## Finding the biaxial strain in the (100) plane at which Fe6Co6NiPt (P4mm) reaches a given mean nearest-neighbour distance

Our task is to locate the biaxial strain in the (100) plane that brings the mean nearest-neighbour distance of Fe6Co6NiPt (P4mm) to 2.4578 Å, within 0.0004 Å, by means of PBE calculations in the unnamed code. The search is restricted to the settings at which runs can be performed, namely -0.5, 0, +0.5 and +1 %.

A first calculation at 0 % gives a value of 2.4550 Å. We know from physics that stretching a crystal usually moves its atoms apart. With the present value too low, the appropriate next setting is +1 %, and the calculation there gives 2.4609 Å. From a linear estimate based on the last two runs, the target should be reached at about +0.47 %. The run at +0.5 %, the nearest possible setting, gives 2.4578 Å. The result is within the tolerance, so the target of 2.4578 Å is met and no further runs are needed.